Search among crystals of space group Pmm2 that contain lead for a given Young's modulus

Sought among 9 crystals of space group Pmm2 that contain lead: a Young's modulus of 46 GPa, within 6 GPa. Candidates are calculated one at a time with MACE-MPA-0 in MACE 0.3.16.

Earlier calculations give the mean nearest-neighbour distance of each candidate:

| candidate | mean nearest-neighbour distance (Å) |
|---|---|
| Ge4SnPb3 | 2.71 |
| SnPbSeS | 2.90 |
| Mg2CdPb | 3.14 |
| TiNbPb2O6 | 2.04 |
| BaHf2PbO6 | 2.20 |
| SrSn2PbO6 | 2.17 |
| SiGeSnPb2C3 | 2.16 |
| SnPb7 | 2.98 |
| CaTi2PbO6 | 1.97 |

The search is guided by earlier results for crystals of space group Pmm2 that contain lead: where the mean nearest-neighbour distance is larger, the Young's modulus is mostly lower. First candidate: SnPb7, 9 GPa. Since the target is undershot, the next candidate is Ge4SnPb3, whose mean nearest-neighbour distance is smaller at 2.71 Å, and it returns 34 GPa. Since the result falls short, the next pick has a smaller mean nearest-neighbour distance: BaHf2PbO6 at 2.20 Å, yielding 202 GPa. No match found. The wanted crystal should have a mean nearest-neighbour distance from 2.20 Å to 2.71 Å, and none of the remaining candidates lies there. The nearest result was that of Ge4SnPb3, 34 GPa.